The aim was a c-axis Drude plasma energy of 12.286 eV for Al (fcc), with a tolerance of 0.010 eV, reached by varying the strain along [001] under uniaxial stress. All runs were done in VASP 6.6.1 at the PBE level. Runs were available for -2, -1, +1 and +2 %, and only for these.

Starting at +2 %, the calculation returned 12.638 eV. The value from the first run was too high. That run had used an extreme setting, so all remaining settings lay on one side of it, and −1 % came next, giving 12.322 eV.

The step had been in the right direction but too short. The next run, at −2 %, went further and gave 12.262 eV. The search ended without a setting within the tolerance. Settings −2 % and −1 %, which were neighbours, gave results on either side of 12.286 eV. −2 % came closest with 12.262 eV. Linear interpolation between them placed the target at about −1.6 %.